The biaxial strain in the (0001) plane that gives Ga2TeSe (R3m) a chosen maximum zone-centre phonon frequency without LO shift

For Ga2TeSe (R3m), the maximum zone-centre phonon frequency without LO shift depends on biaxial strain in the (0001) plane. The aim is a value of 306.8 cm⁻¹, within 0.5 cm⁻¹. The calculations are done with PBEsol+D3 in SIESTA 5.4.2. The settings at which a calculation may be performed are restricted to -2.25, -1.5, -0.75 and 0 %.

The search begins at −1.5 %. There the value is 310.2 cm⁻¹. The value is above the target. The direction is not yet known. A second run at 0 % gives 302.7 cm⁻¹. A linear estimate puts the target near −0.82 %. The nearest setting available is −0.75 %. There the result is 306.6 cm⁻¹. This is within the tolerance. The search ends here.